Dependence of the volume per atom of SrWO4 (I4_1/a) on strain along [110] under uniaxial stress

The question is at which strain along [110] under uniaxial stress the volume per atom of SrWO4 (I4_1/a) comes to 14.99 Å³ to within 0.02 Å³. It is answered by calculations with HSE06 in VASP. The available settings are limited to -3, -1.5, 0, +1.5 and +3 %, and each run uses one of these.

Run 1, at 0 %, gives 14.90 Å³.
At this stage the result is too low, and stretching a crystal usually gives it more volume. Setting +3 % is therefore run next. It gives 15.09 Å³.
The last two runs, joined by a straight line, place the target at about +1.4 %. At +1.5 %, the nearest setting available, the result is 14.99 Å³.
The result agrees with the target of 14.99 Å³ to within the tolerance, so the search is complete after three runs.